Goal: find the biaxial strain in the (0001) plane at which HgTe (P3_221) has an in-plane stress of −0.569 GPa, within 0.050 GPa. We use r2SCAN calculations in the unnamed plane-wave code. The data set covers -2, -1, +1 and +2 % and no other settings.

Run 1 is at +1 %. The result is 0.203 GPa. Because more stretching needs more tensile stress, a value that is too high calls for a move to −2 %. The run with −2 % gives −0.540 GPa. The target is met within the tolerance. The search ends after two runs.